# Finding the pressure that gives ZrHfSe2O2 (Pmm2) a target change in volume per atom

The aim of this search is to find the pressure at which the change in volume per atom of ZrHfSe2O2 (Pmm2) reaches −5.376 %, within 0.200 %. Each run is a PBEsol calculation in Quantum ESPRESSO. No run can be made at settings other than 2, 4, 6 and 8 GPa.

The search starts at 4 GPa, where the result is −3.670 %. The value so far is too high, but one run gives no direction. A second run at 8 GPa gives −6.815 %. A linear estimate from the last two results places the target near 6.2 GPa. The next run is therefore at 6 GPa, the closest setting available, and it gives −5.295 %. The run at 6 GPa gives −5.295 %, which meets the target of −5.376 %. The search took three runs.